**Locating the biaxial strain in the (0001) plane at which Hf2TiTe2Se4 (P3m1) attains a given volume per atom**

We sought the biaxial strain in the (0001) plane at which the volume per atom of Hf2TiTe2Se4 (P3m1) reaches 26.479 Å³ to within 0.050 Å³, using rev-vdW-DF2 calculations in CP2K 2026.2. Runs are available at 0, +0.8, +1.6 and +2.4 % and at no other settings.

The search started at +1.6 %, where the value obtained was 26.756 Å³.

The value obtained so far was too high. Since stretching a crystal usually gives it more volume, the next run used +0.8 %, which gave 26.451 Å³.

The target is satisfied at +0.8 %, where the value is 26.451 Å³. This required two runs.